## A target minimum direct gap and where to find it among crystals that contain sulfur

The task is to find, among 14 crystals that contain sulfur, one with a minimum direct gap of 1.12 eV (within 0.09 eV). Candidates are calculated one by one using PBEsol in VASP 6.6.1. We have the formation energy for all candidates from earlier calculations. They are listed here.

| candidate | structure | formation energy (eV/atom) |
|---|---|---|
| ZnPb3Se2S2 | P3m1 | -0.387 |
| Ag6WGeS8 | Pm | -0.236 |
| CdAg2SiSe2S2 | C2 | -0.384 |
| B2S3 | P3_121 | -0.299 |
| Cd2PbS3 | Imm2 | -0.493 |
| BeCd5Se3S3 | P3m1 | -0.549 |
| Rb2Pt3S4 | Fmmm | -0.742 |
| LiBeAgS2 | I-4m2 | -0.547 |
| MgHgS2 | P-4m2 | -0.788 |
| Al2CdS4 | I-4 | -0.971 |
| Cd3Se2S | Cm | -0.574 |
| Ag2BiS3 | P2_1/c | -0.151 |
| LiSiBS4 | I-4 | -0.768 |
| ScBiSO2 | I4mm | -1.985 |

For crystals that contain sulfur, the formation energy and the minimum direct gap have mostly moved in opposite directions in earlier results. So we pick candidates with that in mind. The first candidate is CdAg2SiSe2S2. Its minimum direct gap comes out at 0.71 eV. Since the result is too low, we turn to Cd3Se2S, which has a lower formation energy (-0.574 eV/atom). It gives 0.62 eV. Cd3Se2S went the wrong way, which shows that the formation energy alone does not settle it. Since the result is too low, we turn to MgHgS2, which has a lower formation energy (-0.788 eV/atom). It gives 1.08 eV. This crystal meets the target, and we stop.